I tried to determine the strain along [111] under uniaxial stress at which InFeCo2 (Heusler) reaches a density of 9.019 g/cm³, allowing a deviation of 0.009 g/cm³. All runs were done with PET-OMat-S in UPET. The settings available to me were -2, -1, 0, +1 and +2 %, and no others.

For a starting point I chose 0 %. This gave 8.995 g/cm³.

Because stretching a crystal usually lowers its density, and my value was too low, I tried -1 % next and obtained 9.038 g/cm³. Neither -1 % nor 0 % gives a result within the tolerance of the target, although the target of 9.019 g/cm³ lies between their results and the two settings are neighbours. The best I could get was 9.038 g/cm³ with -1 %. A straight line between the two results reaches the target at roughly -0.6 %.